**Finding a target electron affinity among films with (11-20) faces**

The runs below search 10 films with (11-20) faces for one whose electron affinity is 4.1 eV, allowing 0.1 eV either way. Each run covers one candidate and uses r2SCAN in VASP 6.6.1. Previous calculations provide the band gap of each candidate. They are summarised in the table below.

| candidate | crystal structure | film | band gap (eV) |
|---|---|---|---|
| Ge3Sn(11-20) | R3m | 8.3 Å, H-capped | 1.01 |
| NaS(11-20) | P6_3/mmc | 4.5 Å | 2.20 |
| Cd5Te4S(11-20) | R3m | 4.5 Å | 2.39 |
| InGaZnO4(11-20) | R3m | 8.2 Å | 1.88 |
| ZnHgSe2(11-20) | R3m | 8.3 Å | 1.41 |
| NaYbS2(11-20) | R-3m | 3.9 Å | 3.61 |
| Al2InAs3(11-20) | P3m1 | 4.1 Å | 2.19 |
| CdHgTeS(11-20) | R3m | 4.4 Å | 2.05 |
| MgZnSe2(11-20) | P3m1 | 10.4 Å | 2.86 |
| VGe2Sb(11-20) | R3m | 3.6 Å | 0.40 |

Within films with (11-20) faces, previous results show an opposite trend between the two properties: as the band gap increases, the electron affinity mostly decreases. The next candidate is chosen with this in mind.

1. The search starts with ZnHgSe2(11-20), whose electron affinity turns out to be 4.4 eV.
2. To bring the result down, the search picks a crystal with a larger band gap: InGaZnO4(11-20) (1.88 eV). It gives 4.3 eV.
3. By a linear estimate from the last two results, the target corresponds to a band gap near 2.82 eV. The closest remaining candidate is MgZnSe2(11-20) (2.86 eV), which yields 3.4 eV.
4. Drawing a straight line through the last two points gives a band gap of roughly 2.10 eV for the target, and the nearest remaining candidate, CdHgTeS(11-20) (2.05 eV), yields 3.6 eV.

The search ends here without a match. Judging by the results so far and by the rule that guided the search, the wanted crystal should have a band gap between 1.88 eV and 2.05 eV, but none of the untried candidates lies in that range. The closest result was that of InGaZnO4(11-20), at 4.3 eV.